**Screening of crystals that contain oxygen for a prescribed minimum direct gap**

The question is which of 9 crystals that contain oxygen has a minimum direct gap equal to 4.2 eV to within 0.1 eV. Candidates are calculated one after another with r2SCAN, using GPAW 26.7.0. Earlier calculations give the following values of formation energy for the candidates.

| candidate | formation energy (eV/atom) |
|---|---|
| Na2BiSbO6 (R3) | −1.5489 |
| SiO2 (P3_121) | −2.9352 |
| ScTaO4 (P2/c) | −3.4818 |
| TiSi2GeO8 (Immm) | −2.6102 |
| BaCaHf2O6 (Amm2) | −3.5722 |
| TaTl3O4 (I-43m) | −1.6477 |
| La2TaNbO8 (P2) | −3.4753 |
| KLaZr2O6 (I-42m) | −3.4835 |
| BiVO4 (I4_1/amd) | −2.0859 |

Among crystals that contain oxygen, a higher formation energy has mostly gone with a smaller minimum direct gap in earlier results. The next candidate is chosen on this basis. The search begins with BaCaHf2O6, which gives 4.5 eV. The value is too high. La2TaNbO8, with its higher formation energy of −3.4753 eV/atom, is calculated next and yields 4.2 eV. This crystal meets the criterion, which concludes the search.